This search goes through 10 crystals that contain tellurium, calculating the Young's modulus of each in turn with Stillinger-Weber in LAMMPS, until one reaches 92.4 GPa within 2.0 GPa.

From earlier calculations, each candidate has a known volume per atom:

```
candidate      structure  volume per atom (Å³)
ZnHg3Te2Se2           Cm                 29.34
ZnHg3Te2SeS           Cm                 28.38
Zn2Hg2TeSe2S         R3m                 25.79
Zn3Cd3TeSe3S2         Cm                 25.04
Zn5TeSe2S2           R3m                 22.90
Hg7Te5SeS             Cm                 31.48
Zn5Te2Se3            R3m                 25.10
Cd3HgTe3Se            Cm                 32.31
Zn5HgTe6            P3m1                 29.21
Zn2CdHgTe4         P-42m                 30.99
```

The choice is guided by earlier results for crystals that contain tellurium: where the volume per atom is larger, the Young's modulus is mostly lower.

1. For Zn3Cd3TeSe3S2, the first candidate, the Young's modulus is 85.1 GPa.
2. Below target, so the search moves to a smaller volume per atom: Zn5TeSe2S2 at 22.90 Å³ gives 91.2 GPa.

This is the crystal that was looked for. It meets 92.4 GPa, and the search needed two runs.